The aim was a density of 11.85 g/cm³ for PtSi (Pnma), to within 0.03 g/cm³, by adjusting the biaxial strain in the (001) plane. The calculations used PBE in VASP 6.6.1. It should be said that the calculations are restricted to -1.5, 0, +1.5 and +3 %.

At 0 %, the calculation gives 12.06 g/cm³. At this point the result is too high. It is known that stretching a crystal usually lowers its density, so the search moves to +1.5 %. This gives 11.86 g/cm³. With the result inside the tolerance, the search stops at this point.